### On the dependence of the Fermi velocity of Ag (fcc) on biaxial strain in the (110) plane

The question taken up next concerns Ag (fcc): which biaxial strain in the (110) plane gives it a Fermi velocity of 14.231 ×10⁵ m/s, to within 0.007 ×10⁵ m/s? It is settled by calculations with PBEsol in VASP 6.6.1. Calculations are available at -1.5, -0.75, 0, +0.75 and +1.5 % and at no other settings.

A first calculation is made at +0.75 % and returns 14.173 ×10⁵ m/s. This is too low. Since a single run does not show in which direction to move, a second run is made at 0 %. It gives 14.213 ×10⁵ m/s.

The last step went in the right direction but not far enough, so the next run goes further, to -1.5 %. It gives 14.280 ×10⁵ m/s. Fitting a straight line to the last two runs gives an estimate of about -0.40 % for the target. With -0.75 % as the nearest available setting, the result is 14.247 ×10⁵ m/s. For the target of 14.231 ×10⁵ m/s, the search ends without a match. The adjacent settings -0.75 % and 0 % fall on either side of it, neither within the tolerance. Closest is -0.75 %, at 14.247 ×10⁵ m/s, and a straight line between the two results meets the target near -0.40 %.